We require the strain along [100] under uniaxial stress that brings the minimum direct gap of AlGa2InAs4 (Pm) to 0.196 eV (tolerance 0.007 eV). Runs were made with GPAW 26.7.0 at the PBEsol level. Only the settings -1.5, -0.75, 0 and +0.75 % are available for calculation.

We began at -0.75 %, which gives 0.246 eV.

This is too high, and a single run does not show which way to go, so a second run was made at 0 %. It gives 0.197 eV.

That lies within tolerance, and no further runs are needed.